### Looking through films with (010) faces that contain carbon for a target electron affinity

You wanted to know which of the 11 films with (010) faces that contain carbon has an electron affinity of 4.45 eV, within 0.10 eV. Since the electron affinity has to be calculated for one candidate at a time, I ran them one after another with PBE in CP2K. The geometries come from an earlier relaxation with PBEsol, not from these calculations.

The following table gives the band gap of all the candidates, as found in earlier calculations.

```
candidate       crystal structure             film  band gap (eV)
Ge2SnC3(010)                 Imm2  5.0 Å, H-capped          2.645
Si2Ge3C(010)                   Cm            3.6 Å          0.765
Pt2GeCO2(010)                  Pc           10.8 Å          0.520
Si3GeC(010)                    Cm            3.5 Å          0.873
KLaC2O6(010)                 C2/m            7.6 Å          3.517
Si4GeC(010)                  Imm2            3.6 Å          0.309
Si3Ge3SnC(010)                 Cm            3.8 Å          0.666
CaC2(010)                    C2/c            4.1 Å          3.409
BaCSNCl(010)               P2_1/m            6.9 Å          3.779
Mg3NiC4(010)                 Immm            8.6 Å          0.337
Si6Ge3C(010)                   Cm            7.5 Å          0.179
```

The choice was guided by earlier results for films with (010) faces that contain carbon, where those with a larger band gap mostly have a smaller electron affinity. My first choice was BaCSNCl(010), and its electron affinity turned out to be 1.62 eV. To bring the value up, the next candidate needed a smaller band gap, so I took Pt2GeCO2(010) (0.520 eV), which gave 5.64 eV. That is too high, so next I took a crystal with a larger band gap: Ge2SnC3(010), whose band gap is 2.645 eV. It gave 1.77 eV. A straight line through the last two results puts the target at a band gap of about 1.173 eV. Of the crystals left, Si3GeC(010) comes nearest, at 0.873 eV, and it gave 4.22 eV. A linear estimate from the last two results gives a band gap of roughly 0.707 eV, so I took Si3Ge3SnC(010), the nearest of those left at 0.666 eV, and got 4.37 eV. That makes this crystal the one being looked for, and the search stops here.